Which crystal has an electron affinity of 2.74 eV, within 0.10 eV? There are 12 films with (010) faces that contain oxygen to choose from. We calculate the electron affinity for one at a time, with PBE in GPAW 26.7.0 with local orbitals.

Start with what is known. Earlier calculations give the following band gaps for the candidates.

| candidate | crystal structure | film | band gap (eV) |
|---|---|---|---|
| Si3GeO8(010) | Immm | 9.1 Å | 2.70 |
| GePbO4(010) | Cmmm | 6.9 Å | 0.37 |
| TeO2(010) | P2_12_12_1 | 10.2 Å | 2.82 |
| CaV2O6(010) | C2/m | 7.3 Å | 2.83 |
| SnSiO4(010) | Cmmm | 13.0 Å | 1.24 |
| ZrHfO4(010) | Pmmn | 3.6 Å | 3.56 |
| TiO2(010) | Pnma | 5.7 Å | 3.29 |
| TaPO(010) | P2_1/c | 5.7 Å | 0.15 |
| HfSnO4(010) | Cmmm | 10.4 Å | 1.00 |
| Na2ZnGeO4(010) | C2/m | 7.6 Å | 1.25 |
| Ge2N2O(010) | Cmc2_1 | 11.7 Å | 1.79 |
| GeSnO4(010) | P2_1/c | 7.0 Å | 1.61 |

What do earlier results tell us? For films with (010) faces that contain oxygen, the electron affinity is mostly smaller when the band gap is larger. We pick candidates with this in mind.

Start with TiO2(010). Its electron affinity is 4.48 eV. We are too high. A crystal with a larger band gap should help. ZrHfO4(010) has 3.56 eV and gives 2.79 eV. So this is the crystal we wanted. The search took two runs.